# Which biaxial strain in the (110) plane brings the volume per atom of TiAu4 (I4/m) to its target value

The question for this part of the work was at what biaxial strain in the (110) plane the volume per atom of TiAu4 (I4/m) comes to 17.61 Å³, within 0.01 Å³. We answered it with EAM calculations in LAMMPS 22 Jul 2025. Our runs are restricted to 0, +0.8, +1.6 and +2.4 %, which means any answer must come from among these points.

The search opened with a run at 0 %, which gave 17.42 Å³. The value obtained so far was too low, and since stretching a crystal usually gives it more volume, the search moved to +0.8 %, which gave 17.48 Å³. A linear estimate from the latest two points places the target at roughly +2.53 %, and the run at the nearest setting, +2.4 %, returned 17.61 Å³. Since this is within the tolerance, the search was complete.